For Hf2Ti2AlN3 (P-3m1), where does the volume per atom hit 12.166 Å³, to within 0.050 Å³, as we vary the pressure? We find out with PBEsol in Quantum ESPRESSO. Now, runs can be done at 0, 4, 8 and 16 GPa, but not at any other setting.

The first run is at 0 GPa, and it comes out at 12.264 Å³.

What we have so far is too high. Physics helps here: pressure lowers the volume per atom. Following that, the next setting is 8 GPa, and it gives 11.832 Å³.

Now we know the target sits between 0 GPa and 8 GPa, so we try 4 GPa, which lies between them, and get 12.037 Å³.

The target of 12.166 Å³ lies between the results for the neighbouring settings 0 GPa and 4 GPa, and since there is nothing available between them and neither result is within the tolerance, no setting meets the target. The closest is 0 GPa, with 12.264 Å³. A straight line between the two would hit the target at about 1.7 GPa.